Target: a Young's modulus of 398.1 GPa, within 6.0 GPa, among 12 crystals that contain germanium. Each candidate is calculated in turn with PET-OMat-S in UPET 0.3.1. For each candidate, the volume per atom is already known from earlier calculations:

```
candidate      structure  volume per atom (Å³)
Ti2TaNiPd2Ge3       Amm2                15.313
Si9Ge2Sn              Cm                22.001
Si4GeC5            I-4m2                10.800
Si7Ge3SnC             Cm                20.295
Si3Ge2Sn2PbC4         P1                17.219
Ta2PtWSi3Ge           Pm                15.485
TaWSi2Ge2             C2                15.105
Si3Ge8Sn2Pb           Cm                25.690
Si4GeSn             P3m1                23.261
Pt3IrGe4              Pm                16.600
Si6Ge3Sn2C            P1                21.101
Pd2SiGe           P2_1/m                15.886
```

Within crystals that contain germanium, the volume per atom and the Young's modulus have tended to move in opposite directions: those with a larger volume per atom mostly have a lower Young's modulus. This informs the choice.

A first calculation for Si6Ge3Sn2C returns 109.4 GPa.

The value is below target. A smaller volume per atom should help, so Si4GeC5 (volume per atom 10.800 Å³) was run next and gives 401.6 GPa.

This is the crystal the search was looking for, so it ends here.